Target: an in-plane stress of 2.81 GPa for GaAs (zinc blende), within 0.30 GPa. The biaxial strain in the (110) plane is varied. Runs use PBEsol in GPAW. Runs are available only at -2, -1, +1 and +2 %.

Run 1 at −2 % gives −3.12 GPa.

Current value: too low. It is known that more stretching needs more tensile stress. That points to +1 %, which gives 1.46 GPa.

A linear estimate from the last two runs puts the target at about +1.9 %. The next run is at +2 %, the nearest setting. Result: 2.82 GPa.

That is close enough to 2.81 GPa. Search done after three runs.